Using AM05 in SIESTA, we searched for the biaxial strain in the (11-20) plane at which the mean nearest-neighbour distance of GaInN2 (P3m1) came to 2.020 Å, within 0.003 Å. Calculations could be done only for the settings -3, -1.5, 0, +1.5 and +3 %, and no values between or beyond these were available.

At +3 %, the first calculation gave 2.031 Å. At this point the value was too high. From physics, stretching a crystal usually moves its atoms apart. Following this, +1.5 % was run next and gave 2.018 Å. As this was close enough to 2.020 Å, the search was finished.